At which strain along [100] under uniaxial stress does the uniaxial stress of TiVGe4 (F222) reach 1.46 GPa, within 0.30 GPa? Calculations with PBE in Quantum ESPRESSO 7.5 answer this. Runs could be performed at -1.6, -0.8, +0.8 and +1.6 % and at no other settings.

The first run, at +1.6 %, gives 2.72 GPa. Here the value was too high, and more stretching needs more tensile stress. The next setting chosen on that basis was +0.8 %, giving 1.40 GPa. The result falls within the tolerance, which concluded the search.